I wanted to find the biaxial strain in the (001) plane at which ScTaPb2O6 (Amm2) has a density of 8.380 g/cm³, give or take 0.020 g/cm³, and used PBE in VASP to get there. For this I'm restricted to runs at -2, -1, 0, +1 and +2 %.

First I tried 0 %. That gives 8.586 g/cm³. The current value is too high. I went to +1 % because stretching a crystal usually lowers its density, and that run returned 8.479 g/cm³. The straight line through the last two results hits the target around +1.9 %. The closest setting is +2 %, and that gives 8.371 g/cm³. That falls inside the tolerance, and the search took three runs in total.

To sum up, here is each run in the sequence I carried them out:

| strain (%) | density (g/cm³) |
|---|---|
| 0 | 8.586 |
| 1 | 8.479 |
| 2 | 8.371 |